## Determination of the biaxial strain in the (0001) plane at which Ge2Sb2Te5 (P-3m1) attains a specified volume per atom

For Ge2Sb2Te5 (P-3m1), the biaxial strain in the (0001) plane is to be found at which the volume per atom equals 29.1 Å³ within 0.1 Å³. Runs are made with rev-vdW-DF2 in Quantum ESPRESSO. The available settings are restricted to -3, -2, -1 and 0 %.

Starting at 0 %, the calculation yields 30.1 Å³. The current value being too high, the next setting is taken on the side indicated by the fact that stretching a crystal usually gives it more volume. At −1 %, 29.8 Å³ is found. A linear estimate from the last two results places the target near −3.3 %. The closest setting available is −3 %, which yields 29.1 Å³. The result agrees with the target, 29.1 Å³, to within the tolerance. The search is therefore stopped.